Searching among crystals that contain titanium for a chosen formation energy

We seek a crystal with a formation energy of −0.436 eV/atom, within 0.100 eV/atom, among 13 crystals that contain titanium. Each candidate is calculated in turn with PBEsol, using VASP. For each candidate, earlier calculations provide the mean nearest-neighbour distance. They are summarised below.

| candidate | mean nearest-neighbour distance (Å) |
|---|---|
| TiSnSe (P3m1) | 2.6274 |
| TiSiN (Pmn2_1) | 1.9105 |
| TiCrSb2 (P-3m1) | 2.7113 |
| Ti2FeTe3Se (Cm) | 2.5485 |
| TiNbMo2 (P2/m) | 2.7013 |
| TiTaNb2 (Pmmm) | 2.8111 |
| SrTi2SnO6 (P4/mmm) | 2.1088 |
| TiTaNbN3 (P-62c) | 2.0629 |
| ZrHfTi2O8 (Amm2) | 1.9800 |
| CsLaTi2Se6 (P-6m2) | 2.7151 |
| ZrTiN2 (P3m1) | 2.1777 |
| HfTiTaNbB8 (Pmmm) | 1.9855 |
| TiPdSi4 (Amm2) | 2.5281 |

For crystals that contain titanium, those with a larger mean nearest-neighbour distance have mostly shown a higher formation energy in earlier results. The choice of the next candidate follows this pattern.

The first candidate is SrTi2SnO6. Its formation energy comes out as −2.799 eV/atom. This result is too low. A crystal with a larger mean nearest-neighbour distance is taken next. This is TiTaNb2, with a mean nearest-neighbour distance of 2.8111 Å, and it gives 0.032 eV/atom. A straight line through the last two results puts the target at a mean nearest-neighbour distance of about 2.6950 Å. Of the remaining candidates, TiNbMo2 comes nearest, with 2.7013 Å. It gives −0.080 eV/atom. Since the result is too high, a candidate with a smaller mean nearest-neighbour distance is chosen. Ti2FeTe3Se has a mean nearest-neighbour distance of 2.5485 Å and gives −0.636 eV/atom. A linear estimate based on the two most recent results suggests a mean nearest-neighbour distance of about 2.6035 Å. The nearest remaining crystal is TiSnSe, whose mean nearest-neighbour distance is 2.6274 Å. It gives −0.607 eV/atom. The search ends without a match. The results so far and the rule that guided the search put the mean nearest-neighbour distance of the wanted crystal between 2.6274 Å and 2.7013 Å. None of the untried candidates falls in that range. The closest result was that of TiSnSe, at −0.607 eV/atom.